**Screening crystals that contain titanium by volume per atom**

Using r2SCAN+D3(BJ) in VASP 6.6.1, we search 12 crystals that contain titanium for one with a volume per atom of 26.962 Å³, allowing a deviation of 0.200 Å³. Candidates are calculated one at a time. For every candidate, the mean atomic mass is already known. It is given in the following table.

```
candidate	structure	mean atomic mass (u)
TiTe2	Pa-3	101
TiSn2Se3S3	P3m1	69
Ti3TeSe5	P3m1	74
TiSn2S6	P-31m	53
ZrTi2Te2Se4	C2/m	84
TiSe5	Cmcm	74
TiZnAs2S8	C2	43
TiPBr	P3m1	53
TiCl4	P2/c	38
Ti4Te5Se3	Pm	89
ZrTiSe3S3	Pm	59
Hf2TiSe6	P-3m1	98
```

Earlier results for crystals that contain titanium show that those with a higher mean atomic mass mostly have a larger volume per atom. We use this to guide the choice of the next candidate.

We begin with Ti4Te5Se3. Its volume per atom comes out as 25.740 Å³. The value falls short of the target, so we go to a higher mean atomic mass. For TiTe2 (mean atomic mass 101 u), the result is 27.053 Å³. Since this is close enough to 26.962 Å³, we have found the crystal and stop here after two runs.